Our target is a longitudinal speed of sound of 4.476 km/s for Nb (bcc), within 0.050 km/s, and the setting to vary is the share of Nb replaced by Ta. Each run is a PET-OMAD-S calculation in UPET. The choice is limited, as the calculations can be carried out only at 0, 25, 50, 75 and 100 %.

The first run, at 50 %, gives 3.800 km/s. The result lies below the target. To learn which way to move, we need a second point, so the next run is at 25 %. It comes out at 4.087 km/s. The change was in the right direction, though too small. Pushing on to 0 % gives 4.486 km/s. That is within the tolerance, so the search stops here.